The aim was to find the strain along [1-100] under uniaxial stress at which the mean nearest-neighbour distance of WMoN2 (P-3m1) reached 2.1683 Å, within 0.0004 Å. This was done with PET-OMAD-S calculations in UPET. Runs could be performed only at -1.5, 0, +1.5 and +3 %.

The first value obtained, at 0 %, was 2.1656 Å. Because stretching a crystal usually moves its atoms apart, and the value obtained so far was too low, the appropriate next setting was +1.5 %. It gave 2.1666 Å. A straight line through the last two runs reached the target at about +4.1 %. The nearest available setting was +3 %, which gave 2.1681 Å. This met the target within the tolerance, which concluded the search.